## Which of the crystals that contain sulfur has the wanted density

Calculations with PBEsol+D3(BJ)+ATM in GPAW are used to search 12 crystals that contain sulfur. The target is a density of 4.941 g/cm³, with a tolerance of 0.300 g/cm³. One candidate is calculated at a time. We already know the mean atomic mass of all candidates. It is listed below.

```
candidate,structure,mean atomic mass (u)
Cd2SeS,P3m1,84.0
MgS,zinc blende,28.2
ZnS,wurtzite,48.7
PtS2,CdI2 type,86.4
Zn2SeS,P-4m2,60.4
WSeS,P-3m1,98.3
MgS3,Pmm2,30.1
MgS,wurtzite,28.2
TaSeS,P3m1,97.3
MgCdS2,P4/mmm,50.2
MgS,rock salt,28.2
ZnS,zinc blende,48.7
```

For crystals that contain sulfur, earlier results indicate that the mean atomic mass and the density tend to rise together. This informs which candidate to try.

The first candidate is PtS2. Its density comes out as 8.802 g/cm³.

The value is too high. A lower mean atomic mass is called for, so ZnS (zinc blende) comes next (48.7 u). The result is 4.310 g/cm³.

A straight line through the two latest results suggests a mean atomic mass of about 54.0 u. Since MgCdS2 lies nearest, at 50.2 u, it is calculated next. The value is 4.589 g/cm³.

The result lies below the target. We therefore turn to a crystal with a higher mean atomic mass: Zn2SeS, at 60.4 u. Its value is 4.962 g/cm³.

With this result the target is met. The search ends here.